The question is which pressure brings the electronic permittivity of SrBiSbO6 (P312) to 4.03, within 0.01. Calculations with PBEsol in the unnamed plane-wave code answer it. Runs are possible only at 0, 5, 10, 15 and 20 GPa.

Run one is at 10 GPa. It gives 4.10.
Too high. A probe at 0 GPa is needed to find the direction. It yields 4.03.
This matches the target within the tolerance. The search ends here.